The aim is to find the biaxial strain in the (0001) plane that gives WMoSe2S2 (P-6m2) a density of 7.139 g/cm³, within 0.020 g/cm³. This is worked out with a series of calculations using PBE+D3(BJ) in VASP. Only 0, +1, +2 and +3 % are available as settings for the runs.

To begin with, a run at +2 % gives 7.262 g/cm³. Physics gives a clear hint here, since stretching a crystal usually lowers its density. As the value so far is too high, the next step is +3 %, which yields 7.146 g/cm³. This is close enough to the target of 7.139 g/cm³, and the search stops.